A prescribed density for Sr2InCu3O7 (Pmmm) and the pressure required to reach it

The following question is considered: at which pressure is a density of 6.28 g/cm³ obtained for Sr2InCu3O7 (Pmmm), within 0.02 g/cm³? It is answered by calculations with PBEsol in SIESTA 5.4.2. The settings open to calculation are restricted to 0, 2, 4 and 8 GPa.

A first calculation is made at 4 GPa, giving 6.36 g/cm³. Because the current result is too high and pressure raises the density, the search proceeds to 2 GPa. The value found there is 6.28 g/cm³. The deviation from the target of 6.28 g/cm³ is within the tolerance, so the search stops here, after two runs in all.